For ScN (rock salt), the pressure giving a mean nearest-neighbour distance of 2.226 Å within 0.001 Å is located by calculations with PBEsol in the unnamed plane-wave code. Calculations are available only at the following settings: 0, 2, 4 and 6 GPa.

The first run, at 0 GPa, gives 2.233 Å. It is known that pressure usually brings the atoms closer together. As the value was too high, the search moved to 2 GPa, and the result was 2.226 Å. The result agrees with the target of 2.226 Å within the tolerance, so no further runs were made.